# Band gap among crystals of space group C2/m

Which of 11 crystals of space group C2/m has a band gap of 4.19 eV, within 0.10 eV? The band gap is calculated with HSE06@PBE in GPAW, one candidate at a time. Crystal structures were taken from earlier PBEsol relaxations.

Already available is the mean atomic mass of every candidate, as shown below.

| candidate | mean atomic mass (u) |
|---|---|
| CdPb5Te6 | 159.5 |
| Pb6Te2SeS3 | 139.5 |
| Li3GaIn2O6 | 34.7 |
| Pb4Te2SeS | 149.4 |
| CdPb5S6 | 111.7 |
| SrCaCd4P4 | 70.1 |
| Na2MgGeO4 | 25.9 |
| Ga4GeO8 | 36.9 |
| HfSiGe2O8 | 40.0 |
| CdPb5Se6 | 135.2 |
| ZrWN2O2 | 55.8 |

Earlier results for crystals of space group C2/m show that those with a higher mean atomic mass mostly have a smaller band gap. This guides the choice of candidates.

Candidate 1, Pb4Te2SeS, yields 0.79 eV. The result falls short of the target. Moving to a lower mean atomic mass, we take HfSiGe2O8 (40.0 u), which gives 4.24 eV. The search therefore ends: this is the crystal sought.